The question is which of 10 crystals of space group C2/m comes within 0.0800 eV/atom of a formation energy of -0.3477 eV/atom. Calculations with LDA in CP2K check one candidate at a time.

Earlier calculations give the volume per atom of each candidate:

```
candidate,volume per atom (Å³)
Y2ScAlN4,11.8
Bi2TeSe2,29.3
MgCdCl4,22.2
Ge4Te2SeS,22.5
ZrO2,14.4
SiGeSn,24.3
ScIn3Cu4O8,13.2
MgZnO2,9.4
ScAl2In2N5,10.5
Ga2Se5,23.6
```

Earlier results on crystals of space group C2/m guide the selection. Where the volume per atom is larger, the formation energy is mostly higher as well.

The search begins with SiGeSn, whose formation energy is 0.0728 eV/atom.

That is too high, so the next candidate has a smaller volume per atom: MgCdCl4, at 22.2 Å³. It gives -1.6341 eV/atom.

The linear estimate from the last two results is a volume per atom of about 23.8 Å³. The nearest remaining candidate is Ga2Se5, at 23.6 Å³, which gives -0.3857 eV/atom.

The candidate Ga2Se5 meets the target with -0.3857 eV/atom, after three runs.